### A search through crystals of space group I-4m2 that contain sulfur for a wanted band gap

The question in this part is which of 10 crystals of space group I-4m2 that contain sulfur has a band gap of 1.18 eV, within 0.05 eV, where the band gap is calculated for one candidate at a time with AM05 in SIESTA 5.4.2.

The mean atomic mass of every candidate is already known and is listed in the table below.

| candidate | mean atomic mass (u) |
|---|---|
| Cd5TeS4 | 82 |
| SnBi2Te2S2 | 122 |
| ZnCd2S3 | 64 |
| Zn5TeSe2S2 | 68 |
| SnSb2Te2S2 | 97 |
| W4SN | 130 |
| ZrHfS4 | 66 |
| Cd5Te2SeS2 | 96 |
| W4CS | 130 |
| SnAs2Te2S2 | 84 |

For crystals of space group I-4m2 that contain sulfur, earlier results indicate that a higher mean atomic mass usually goes together with a smaller band gap. This helped in deciding which candidate to try.

The first calculation was done for SnSb2Te2S2, and the result is 0.00 eV. This is too low, so the next candidate should have a lower mean atomic mass: ZnCd2S3, with a mean atomic mass of 64 u, which gives 1.47 eV. From a linear estimate based on the last two results, the target lies at a mean atomic mass of about 71 u. I therefore chose Zn5TeSe2S2, the nearest remaining candidate with 68 u, which gives 1.21 eV. This meets the target of 1.18 eV within the tolerance, so the search ends with this crystal after three runs.